Exercise: setting the band gap of ScSbTe2Se (single layer) by changing the biaxial strain in its plane

At which biaxial strain in its plane does the band gap of ScSbTe2Se (single layer) reach 0.80 eV, within 0.02 eV? We answer this with PBEsol calculations in VASP. In this exercise, calculations are limited to -2.4, -1.2, 0, +1.2 and +2.4 %.

At 0 %, the first calculation gives 0.77 eV.

We are below the target. To find out which direction helps, we run at -2.4 % as well, which gives 0.87 eV.

The linear estimate from the last two runs is about -0.7 %. Of the available settings, -1.2 % is nearest. It gives 0.85 eV.

The search ends without a match. The target of 0.80 eV lies between the results for -1.2 % and 0 %, which are neighbours among the available settings, and both miss the tolerance. Of the two, 0 % comes closest with 0.77 eV. Drawing a straight line between them puts the target at about -0.5 %.